### Searching crystals that contain nitrogen for a target maximum zone-centre phonon frequency without LO shift

Which of 12 crystals that contain nitrogen has a maximum zone-centre phonon frequency without LO shift of 112 cm⁻¹, within 20 cm⁻¹? We calculate the maximum zone-centre phonon frequency without LO shift for one candidate at a time with r2SCAN in VASP.

For guidance we use the mean atomic mass, which is known for all candidates:

```
candidate         mean atomic mass (u)
Al2Ga2SbN3 (Pm)                   44.6
ZrMoN2 (P-6m2)                    53.8
GaSbN2 (R-3m)                     54.9
YAl2GaN4 (P3m1)                   33.6
In3As2N (I-4m2)                   84.7
Sc2BN3 (P-3m1)                    23.8
AgNO2 (Imm2)                      38.5
Al3BN4 (Pmm2)                     18.5
TiMoN2 (Pmm2)                     43.0
Ba3AsN (Pm-3m)                   100.2
Sc2GaInN4 (Pmmm)                  41.3
Y2ScAlN4 (P4mm)                   38.2
```

For crystals that contain nitrogen, earlier results link a higher mean atomic mass to a lower maximum zone-centre phonon frequency without LO shift in most cases. The choice of candidates follows this rule. The search begins with ZrMoN2, which gives 604 cm⁻¹. This is too high, so the next candidate has a higher mean atomic mass: In3As2N, with 84.7 u. It gives 391 cm⁻¹. The value is too high. Ba3AsN, with a higher mean atomic mass of 100.2 u, comes next and gives 117 cm⁻¹. This is the crystal the search was looking for.